Among 9 single layers, one with an ionisation energy of 6.2 eV to within 0.1 eV is sought. Candidates are calculated one after another, using HSEsol in VASP. The calculations used structures previously relaxed with r2SCAN.

The band gap of each candidate is known from earlier calculations and is listed below.

| candidate | band gap (eV) |
|---|---|
| WSe2 | 1.98 |
| SnS2 | 2.42 |
| HfSnS4 | 1.13 |
| SnTe2 | 0.24 |
| ScTeCl | 2.94 |
| ScCl3 | 5.41 |
| WTe2 | 1.43 |
| HfO2 | 6.49 |
| SnSe2 | 1.47 |

Earlier results show that for single layers the ionisation energy is mostly higher when the band gap is larger. The choice of candidates follows this trend. The first candidate is SnS2, with a calculated ionisation energy of 7.4 eV. Since the value exceeds the target, the search moves to a smaller band gap and takes HfSnS4 (1.13 eV). Its result is 7.3 eV. As the result lies above the target, SnTe2 is chosen next for its smaller band gap of 0.24 eV. It yields 5.6 eV. The band gap of the wanted crystal is expected to lie between 0.24 eV and 1.13 eV, according to the results to date and the rule that guided the search. No untried candidate falls within these bounds, so the search ends here. The closest value, 5.6 eV, was obtained for SnTe2.